**Searching crystals that contain magnesium for a target minimum direct gap**

For 11 crystals that contain magnesium, LDA calculations in GPAW determine the minimum direct gap one crystal at a time until one matches 4.2 eV within 0.1 eV. Earlier calculations supply these values of the formation energy for the candidates:

```json
[
  {"candidate": "Mg2Zn2SeS3 (P3m1)", "formation energy (eV/atom)": -1.137},
  {"candidate": "BaMg2P2 (P-3m1)", "formation energy (eV/atom)": -0.980},
  {"candidate": "MgCdS2 (P3m1)", "formation energy (eV/atom)": -1.106},
  {"candidate": "MgCdSn2P4 (I-4)", "formation energy (eV/atom)": -0.203},
  {"candidate": "Mg2ZnO3 (P-3m1)", "formation energy (eV/atom)": -2.569},
  {"candidate": "Mg6ZnCdO8 (Cmmm)", "formation energy (eV/atom)": -2.609},
  {"candidate": "MgCdSi2P4 (I-4)", "formation energy (eV/atom)": -0.326},
  {"candidate": "Mg2HfGeO6 (R3)", "formation energy (eV/atom)": -2.965},
  {"candidate": "MgSe2 (Pa-3)", "formation energy (eV/atom)": -0.862},
  {"candidate": "LiMgBi (half-Heusler)", "formation energy (eV/atom)": -0.481},
  {"candidate": "MgSi2O4 (Imma)", "formation energy (eV/atom)": -2.550}
]
```

For crystals that contain magnesium, earlier results link a higher formation energy to a smaller minimum direct gap in most cases, and the choice of the next candidate follows this trend.

The first candidate is MgSe2, with a minimum direct gap of 1.7 eV.

To raise the value, the next candidate is Mg2HfGeO6, with a lower formation energy of −2.965 eV/atom. It gives 4.2 eV.

This is the crystal the search looks for, so the search stops.